Sought is the one among 13 crystals that contain nitrogen whose mean nearest-neighbour distance equals 2.207 Å within 0.010 Å. Each candidate is calculated in turn with PBE using SIESTA 5.4.2.

The following table lists the known mean atomic mass of every candidate.

```
candidate          mean atomic mass (u)
Ta2NbN3 (Cm)                      82.80
ScGa2In3N6 (P3m1)                 51.08
Cr2WMoN4 (P-3m1)                  54.98
Zr2TaWN2 (P4mm)                   95.88
Ta2NbCN2 (Imm2)                   82.47
Al3AsPN (P3m1)                    33.47
TaNb3N4 (Cmmm)                    64.46
YGa2B3N6 (P3m1)                   28.74
HfTiN2 (P4/mmm)                   63.59
TaWCN (Cm)                        97.70
Al3Ga2InN6 (Cm)                   34.94
FeNiN (P4/mmm)                    42.85
LaGa2N3 (P-3m1)                   53.40
```

Guiding the choice is a trend seen in earlier results for crystals that contain nitrogen: a higher mean atomic mass mostly goes with a larger mean nearest-neighbour distance. A first calculation, for Zr2TaWN2, yields a mean nearest-neighbour distance of 2.252 Å. For Ta2NbN3, chosen for its lower mean atomic mass of 82.80 u after a result that was too high, the calculation gives 2.233 Å. According to a straight line through the last two results, the target corresponds to a mean atomic mass near 64.90 u. TaNb3N4, whose mean atomic mass of 64.46 u is closest among those left, yields 2.202 Å. That is close enough to 2.207 Å, so the search stops after three runs.